### Candidate crystals of the CsCl type for a prescribed density of states near the Fermi level

Among 13 crystals of the CsCl type, the aim is to find one with a density of states near the Fermi level of 0.66 states/eV per atom, within 0.02 states/eV per atom. The density of states near the Fermi level is calculated with r2SCAN+D3(BJ) in GPAW 26.7.0, one candidate at a time.

Previous calculations have determined the mean nearest-neighbour distance of all candidates. The table gives these results.

| candidate | mean nearest-neighbour distance (Å) |
|---|---|
| GaAg | 2.8000 |
| PbS | 3.1243 |
| SrTl | 3.4920 |
| ZnAg | 2.7029 |
| LiAu | 2.6635 |
| MgAg | 2.8360 |
| SrCd | 3.4671 |
| SrHg | 3.4206 |
| CdAg | 2.8728 |
| MgAu | 2.8154 |
| HgI | 3.4044 |
| LiIn | 2.8893 |
| BiI | 3.4738 |

Earlier work on crystals of the CsCl type links the mean nearest-neighbour distance to the density of states near the Fermi level. Where the mean nearest-neighbour distance is larger, the density of states near the Fermi level is mostly higher as well. This guides the selection. The first candidate is MgAu. Its density of states near the Fermi level comes out as 0.27 states/eV per atom. This result is too low. A crystal with a larger mean nearest-neighbour distance is taken next. This is SrCd, with a mean nearest-neighbour distance of 3.4671 Å, and it gives 0.67 states/eV per atom. This crystal meets the target of 0.66 states/eV per atom within the tolerance. Two runs were needed in total.